We want to find the biaxial strain in the (100) plane at which NbP (I4_1md) has a mean nearest-neighbour distance of 2.5483 Å, with a tolerance of 0.0010 Å. To do this, we run PET-MAD-S 1.6 calculations in UPET at several settings. Only a fixed set of settings is available for the runs, namely -0.75, 0, +0.75 and +1.5 %.

We begin at 0 % and obtain 2.5410 Å. The result so far is too low. Since stretching a crystal usually moves its atoms apart, the next setting should lie on the side that corrects this, so we ran +1.5 %, which gave 2.5539 Å. From a linear estimate based on the last two runs, about +0.85 % should reach the target. The closest setting available is +0.75 %, giving 2.5487 Å. This result meets the target within the tolerance, so we stopped the search at this point.